## Screening crystals that contain tin for a prescribed effective electron mass

Calculations with LDA in SIESTA 5.4.2 are used to search 14 crystals that contain tin for one with an effective electron mass of 0.44 mₑ, within 0.04 mₑ. Only one candidate is calculated at a time. The crystal structures had been relaxed with r2SCAN+rVV10 before these calculations were made. The minimum direct gap of each candidate is known from earlier calculations and is listed in the table below.

| candidate | structure | minimum direct gap (eV) |
|---|---|---|
| MgSnO2 | P4/nmm | 1.74 |
| NbSn2BiO6 | R3 | 2.35 |
| Sn8TeSe7 | Cm | 0.88 |
| Ge3SnO6 | R3 | 3.13 |
| HfSnO3 | R-3 | 3.09 |
| Sn8TeS7 | Cm | 0.97 |
| Ca2GeSnF8 | P4mm | 3.72 |
| Mg2ZnSn3O6 | Pm | 1.46 |
| Si3SnO6 | R3 | 1.73 |
| SnBiSbTe4 | R-3m | 0.38 |
| Sr2GeSnF8 | P4mm | 3.65 |
| PtSnS4 | C2/m | 1.23 |
| MgSnS2 | P4/nmm | 0.89 |
| SnPb3O6 | R3 | 2.02 |

Earlier results for crystals that contain tin show a tendency for a larger minimum direct gap to go with a larger effective electron mass, and this tendency guides the search.

The first candidate chosen is Mg2ZnSn3O6. Its effective electron mass is calculated as 0.51 mₑ. Since the result exceeds the target, the next candidate should have a smaller minimum direct gap. PtSnS4 is chosen (1.23 eV), and 0.42 mₑ is obtained. This result is within the tolerance of the target, so the search among the crystals is complete.